### Finding the biaxial strain in the (001) plane that gives Zr2WMoN4 (Cm) a chosen strain normal to the plane

The biaxial strain in the (001) plane is adjusted until the strain normal to the plane of Zr2WMoN4 (Cm) lies within 0.1 % of 0.8 %. Each run uses PET-OMAD-S as implemented in UPET. Only the settings -1, -0.5, +0.5 and +1 % are accessible in the calculations.

The search begins at +0.5 %, which gives -0.3 %.

The last result was too low. The correction follows from the fact that a crystal that is stretched in a plane usually gets thinner across it. The next run was made at -1 %. This gave 0.8 %.

The target was 0.8 %, and this result lies within the tolerance. The search therefore ends.